For Si3Ge2SnN8 (Pm), the strain along [001] under uniaxial stress is sought at which the transverse strain equals 0.523 % to within 0.050 %. The runs are done with PBE+D3(BJ) in CP2K 2026.2. The available settings are limited to -2, -1, +1 and +2 %.

The search starts at +2 %, which gives −0.540 %. It is known that a crystal that is stretched in one direction usually shrinks across it. The value so far being too low, −1 % was chosen next and gave 0.267 %.

A straight line through the last two runs reaches the target at about −2.0 %. The nearest available setting, −2 %, gives 0.538 %. The value is close enough to the target, so no further run is needed. The search took three runs.